# A search among crystals that contain palladium for a given bulk modulus

This search goes through 10 crystals that contain palladium to find one with a bulk modulus of 185 GPa within 3 GPa. The calculations use rev-vdW-DF2 in CP2K 2026.2, one crystal at a time. The following table lists the volume per atom of each candidate, taken from earlier calculations.

```json
[
  {"candidate": "TaPd3 (Cu3Au type)", "volume per atom (Å³)": 15.402},
  {"candidate": "Pd3Sn (Cu3Au type)", "volume per atom (Å³)": 16.615},
  {"candidate": "LiPd2Ge (Heusler)", "volume per atom (Å³)": 14.123},
  {"candidate": "LiPd2Sn (Heusler)", "volume per atom (Å³)": 16.261},
  {"candidate": "Zr2ZnPd (Heusler)", "volume per atom (Å³)": 18.700},
  {"candidate": "Sc2ZnPd (Heusler)", "volume per atom (Å³)": 18.145},
  {"candidate": "ZrPd3 (Cu3Au type)", "volume per atom (Å³)": 16.071},
  {"candidate": "Pd3Pb (Cu3Au type)", "volume per atom (Å³)": 17.405},
  {"candidate": "PdPb (NiAs type)", "volume per atom (Å³)": 23.327},
  {"candidate": "Hf2ZnPd (Heusler)", "volume per atom (Å³)": 18.110}
]
```

In earlier results for crystals that contain palladium, crystals with a larger volume per atom were mostly found to have a lower bulk modulus. This is taken into account when selecting the next candidate. We start with Hf2ZnPd, which gives 136 GPa. The result lies below the target. We therefore move to a smaller volume per atom and calculate TaPd3 (15.402 Å³), which yields 219 GPa. A straight line through the last two results places the target at a volume per atom of about 16.511 Å³. The closest remaining candidate is Pd3Sn (16.615 Å³), which gives 149 GPa. From a linear estimate through the last two results, the target lies near a volume per atom of 15.991 Å³. The closest remaining candidate is ZrPd3, at 16.071 Å³, which gives 185 GPa. Since this is within the tolerance of the target, no further crystals need to be examined.